At what share of Se replaced by S does the band gap of Zn2TeSe (P3m1) reach 0.312 eV, within 0.010 eV? Calculations with PBEsol in VASP are used to answer this. The available settings are limited to 0, 33.3, 66.7 and 100 %.

The search begins at 100 %, with a result of 0.227 eV.

With the extreme setting already giving too low a value, only settings in one direction are left to test. Next is 66.7 %, with a result of 0.315 eV. With 0.315 eV at 66.7 %, the target of 0.312 eV is met after two runs.